The question is which of 14 crystals that contain zinc has a phonon-limited resistivity at 300 K of 76.93 μΩ cm, within 3.00 μΩ cm. The phonon-limited resistivity at 300 K is calculated with PBEsol in the unnamed code, one candidate at a time. Values of the Drude plasma energy from earlier calculations are available for all candidates and are given in the table.

| candidate | Drude plasma energy (eV) |
|---|---|
| Zn2InN (R-3m) | 5.185 |
| LaZn5 (P6/mmm) | 4.152 |
| ZnPt (P4/mmm) | 7.463 |
| CaZn5 (P6/mmm) | 6.193 |
| Y3Mg2Zn (P-3m1) | 3.011 |
| ZnPd (P4/mmm) | 7.266 |
| Zn3Pt (P-6m2) | 7.002 |
| LaZnSi (P6_3/mmc) | 3.498 |
| ZrZn2 (cubic Laves) | 4.048 |
| MgZnSn (half-Heusler) | 4.877 |
| HfZn3 (Fm-3m) | 4.367 |
| Sc2ZnGa (P4/mmm) | 3.730 |
| ZnNiSb (half-Heusler) | 6.718 |
| LiZnGe (P6_3mc) | 6.754 |

Among crystals that contain zinc, a higher Drude plasma energy has in earlier results mostly gone with a lower phonon-limited resistivity at 300 K, which served as a guide in choosing the next candidate. The search begins with HfZn3, which gives 21.39 μΩ cm. This is too low, so a crystal with a lower Drude plasma energy is taken next: Y3Mg2Zn, with a Drude plasma energy of 3.011 eV. It gives 75.47 μΩ cm. Its result meets the target of 76.93 μΩ cm within the tolerance, which identifies it as the crystal sought.